Among 9 films that contain bismuth, we look for one whose minimum direct gap equals 2.065 eV within 0.100 eV. The unnamed code calculates the minimum direct gap at the r2SCAN level for one candidate at a time.

The following table gives the mean nearest-neighbour distance of the candidates, taken from earlier calculations.

| candidate | crystal structure | film | mean nearest-neighbour distance (Å) |
|---|---|---|---|
| BaSrBiCl(110) | P4/mmm | 6.6 Å | 3.25 |
| AlBiO3(11-20) | R3c | 8.1 Å | 1.91 |
| Bi2SeO6(110) | Ccce | 10.7 Å | 1.89 |
| CaZnBiF(100) | P4/nmm | 4.2 Å | 2.42 |
| SrBiClO2(100) | Cmcm | 11.4 Å | 2.37 |
| SrBi2O6(11-20) | P-31m | 5.6 Å | 2.08 |
| NbBiO4(110) | Cmc2_1 | 3.8 Å | 1.95 |
| BiVO4(100) | I4_1/amd | 7.3 Å | 1.79 |
| LaBiO4(001) | – | 10 Å, O at the surface | 2.13 |

Earlier results show a trend within films that contain bismuth. A larger mean nearest-neighbour distance mostly comes with a smaller minimum direct gap, which points to the next candidate.

The first calculation, for Bi2SeO6(110), returns a minimum direct gap of 3.210 eV. To bring the value down, we pick a crystal with a larger mean nearest-neighbour distance, SrBiClO2(100) at 2.37 Å. It gives 2.082 eV. That result matches the target within the tolerance, and this crystal is the one the search looks for.